There are 11 candidates, all crystals that contain zirconium. The goal is a formation energy of -3.38 eV/atom, with a tolerance of 0.10 eV/atom. Calculations use r2SCAN in VASP, one crystal at a time. Earlier calculations give the mean nearest-neighbour distance of each candidate:

```
candidate   structure  mean nearest-neighbour distance (Å)
ZrHf5O2            C2                               2.2364
ZrSi3O8          Immm                               1.8058
Zr2Hf4C5N          Cm                               2.2997
Zr2AlRh4Bi       R-3m                               2.6435
SrZrN2           R-3m                               2.3703
ZrO2             Pbcn                               2.0465
MgZrInIr        F-43m                               2.8567
Zr4TiN5          R-3m                               2.2520
NaLaZrHfO6      F-43m                               2.2121
ZrHf2CN2           Pm                               2.2713
ZrNiSi           Pnma                               2.4704
```

For crystals that contain zirconium, mean nearest-neighbour distance and formation energy tend to rise together. Earlier results show a larger mean nearest-neighbour distance mostly paired with a higher formation energy. This steers the choice. The opening candidate, MgZrInIr, yields -0.60 eV/atom. The result is too high. Next is ZrO2, with a smaller mean nearest-neighbour distance (2.0465 Å). It gives -3.76 eV/atom. A straight line through the last two results puts the target at a mean nearest-neighbour distance of about 2.1439 Å. Of the remaining candidates, NaLaZrHfO6 comes nearest, at 2.2121 Å. It gives -3.45 eV/atom. This is the crystal that was looked for. The search took three runs.